Crystals of space group C2 screened for a wanted effective electron mass

We searched 13 crystals of space group C2 for one with an effective electron mass of 0.129 mₑ, within 0.020 mₑ. Each candidate was calculated in turn with PBE in the unnamed plane-wave code.

Earlier calculations provide the minimum direct gap for all candidates. The table lists them.

\begin{tabular}{lr}
\hline
candidate & minimum direct gap (eV) \\
\hline
MgSi2SnO7 & 3.347 \\
Zr2GeO6 & 4.632 \\
ZnHg2Te3 & 0.893 \\
Ge3Se2O4 & 1.169 \\
Hg4GeSnSe8 & 0.323 \\
Si3Se2O4 & 2.636 \\
ScInN2 & 1.764 \\
MgZn3Cd2O6 & 0.559 \\
ZnHg2S3 & 1.606 \\
CdSi2SnO7 & 2.816 \\
Ga3In2P5 & 1.033 \\
ZnHg2Se3 & 1.045 \\
MgSi2GeO7 & 3.860 \\
\hline
\end{tabular}

The choice of candidates followed a trend from earlier results for crystals of space group C2. In these, the minimum direct gap and the effective electron mass mostly rise together. For Ge3Se2O4, the first candidate, the effective electron mass is 0.320 mₑ. The value is too high. The next candidate, MgZn3Cd2O6, has a smaller minimum direct gap of 0.559 eV and gives 0.126 mₑ. This is the crystal that was sought.